The question here is at which share of S replaced by Se the volume per atom of ZnHgSnS4 (I-4) reaches 24.2 Å³, to within 0.2 Å³. We answer it with PBEsol calculations in VASP 6.6.1. Any answer must be taken from the settings that can actually be run, which are 0, 25, 50, 75 and 100 %.

Starting at 100 %, the result is 26.8 Å³. With the first run at the end of the available range and its result too high, the search can only move one way. Next is 50 %, which gives 25.3 Å³. Drawing a straight line through the last two results puts the target at roughly 13 %. We therefore run at 25 %, the closest setting available, and get 24.5 Å³. The direction was right but the step too short. A run further on, at 0 %, gives 23.7 Å³. The target of 24.2 Å³ sits between the values for the adjacent settings 0 % and 25 %, and neither lies within the tolerance. The search therefore stops with no setting found. The best of the two is 25 %, at 24.5 Å³, and linear interpolation suggests the target would be reached at about 16 %.